**A target refractive index: choosing among crystals that contain selenium**

Which of 15 crystals that contain selenium has a refractive index of 2.1, within 0.1? We calculate the refractive index for one candidate at a time, with PBEsol in the unnamed plane-wave code.

The table below lists the minimum direct gap of every candidate, taken from earlier calculations.

<table>
<tr><th>candidate</th><th>structure</th><th>minimum direct gap (eV)</th></tr>
<tr><td>MgZn5Se2S4</td><td>P3m1</td><td>1.60</td></tr>
<tr><td>Ga2CdSe4</td><td>I-4</td><td>1.37</td></tr>
<tr><td>Mg5SeS4</td><td>C2/m</td><td>2.49</td></tr>
<tr><td>GeSe2</td><td>I-42d</td><td>1.62</td></tr>
<tr><td>Ca2MgSe3</td><td>Cc</td><td>2.93</td></tr>
<tr><td>ZnAlGaSe4</td><td>I-4</td><td>1.89</td></tr>
<tr><td>Zn3Be2SeS4</td><td>I-4m2</td><td>2.71</td></tr>
<tr><td>ZnPbSeS</td><td>R3m</td><td>1.44</td></tr>
<tr><td>LaYSe3</td><td>Pnma</td><td>1.67</td></tr>
<tr><td>Y2Se3</td><td>P-3m1</td><td>1.51</td></tr>
<tr><td>Mg2TeSe</td><td>I-42d</td><td>2.25</td></tr>
<tr><td>Na3Y3Se5S</td><td>Cm</td><td>2.27</td></tr>
<tr><td>MgZn5Se6</td><td>Pmm2</td><td>1.39</td></tr>
<tr><td>AgBSe2</td><td>I-42d</td><td>1.63</td></tr>
<tr><td>Mg2GaAgSe4</td><td>I-42m</td><td>1.33</td></tr>
</table>

We can use a trend from earlier results: in crystals that contain selenium, a larger minimum direct gap usually comes with a lower refractive index.

Candidate one is Y2Se3, and its refractive index is 3.0. To come down, we choose Ca2MgSe3, whose minimum direct gap is larger, at 2.93 eV. Its result is 2.1. This is the crystal we were looking for.